# GaN (wurtzite): phonon-limited electron mobility at 300 K against strain along [0001] under uniaxial stress

The question is what strain along [0001] under uniaxial stress brings the phonon-limited electron mobility at 300 K of GaN (wurtzite) to 1433.9 cm²/(V s), give or take 10.0 cm²/(V s). It is settled by PBEsol calculations in Quantum ESPRESSO. Mobilities combine HSE06 bands (VASP) with GGA electron–phonon couplings (Quantum ESPRESSO). The available settings are -3, -2, -1 and 0 %, and no others.

The first run, at -3 %, gives 1317.3 cm²/(V s). -2 % comes next and gives 1432.1 cm²/(V s). The opening run, made at the end of the range, came out too low, which left only one direction to search. That is within the tolerance, so the search ends here.